The aim here is to find the pressure at which Au4NF (P-43m) attains a density of 13.3 g/cm³, to within 0.1 g/cm³. The answer comes from calculations with PBEsol, run in GPAW. Calculations are available only at the following settings: 0, 2.5, 5 and 10 GPa.

The first run, at 5 GPa, gives 12.9 g/cm³.
It is well established that pressure raises the density. As the current result was too low, the setting 10 GPa was the sensible next choice, and it returned 13.4 g/cm³.
The value is acceptably close to 13.3 g/cm³, and no further runs are required.